# Which value of the pressure brings TiTaWN3 (Pm) to the wanted lattice parameter a

My goal was a lattice parameter a of 5.729 Å for TiTaWN3 (Pm), within 0.002 Å, by adjusting the pressure. I did the calculations in CP2K at the rev-vdW-DF2 level. Any run I do has to be at one of 0, 1.5, 3 and 4.5 GPa, as no other settings are possible.

At 0 GPa, the first result was 5.732 Å. The last result was too high, and since pressure usually shortens the lattice parameters, 3 GPa was the sensible next setting. That run gave 5.715 Å. Since the runs at 0 GPa and 3 GPa bracket the target, I went to 1.5 GPa in between and got 5.724 Å. I ended without a setting that works. 0 GPa and 1.5 GPa are adjacent settings whose results bracket 5.729 Å, yet both miss the tolerance. 0 GPa comes closest at 5.732 Å, and interpolating linearly puts the target near 0.6 GPa.

I have put all of these runs in a table below, in the order they were done.

| pressure (GPa) | a (Å) |
|---|---|
| 0 | 5.732 |
| 3 | 5.715 |
| 1.5 | 5.724 |